The aim was to find the biaxial strain in the (001) plane that brings the minimum direct gap of KLaZr2O6 (I-42m) to 3.95 eV, within 0.02 eV. I calculated it with r2SCAN+rVV10 in VASP 6.6.1. All calculations start from structures that I relaxed earlier with r2SCAN. The answer has to come from runs at -2.4, -1.2, 0, +1.2 and +2.4 %, as I cannot run at any other setting.

I started at 0 %, which gives 4.21 eV. That is too high, and one run does not show which way to go, so I made a second run at −2.4 %. It gives 4.43 eV. A straight line through the last two runs reaches the target at about +2.8 %. The nearest setting available is +2.4 %, which gives 3.94 eV. With this result the search is finished, after three runs in total.